# Locating a wanted elastic constant C11 among crystals of space group P3m1 that contain nitrogen

Among 8 crystals of space group P3m1 that contain nitrogen, one with an elastic constant C11 of 415.56 GPa within 10.00 GPa is the goal. We compute the elastic constant C11 candidate by candidate with PET-OMat-S in UPET 0.3.1. The table below collects the volume per atom of every candidate, taken from earlier calculations.

```
candidate	volume per atom (Å³)
TaNbCrN3	10.146
Fe2NCl	13.317
Al6PN5	11.884
La2AsN	29.456
ZrHfTaN3	11.491
Al6AsN5	12.548
Cr2W2PN3	10.259
Al6SbN5	13.121
```

The search draws on a trend among crystals of space group P3m1 that contain nitrogen: in earlier results, those with a larger volume per atom mostly show a lower elastic constant C11.

We begin with Fe2NCl and obtain 151.21 GPa. That is too low, so the next candidate has a smaller volume per atom: Cr2W2PN3, at 10.259 Å³. It gives 411.79 GPa. This crystal fits the target of 415.56 GPa, and the search concludes after two runs in total.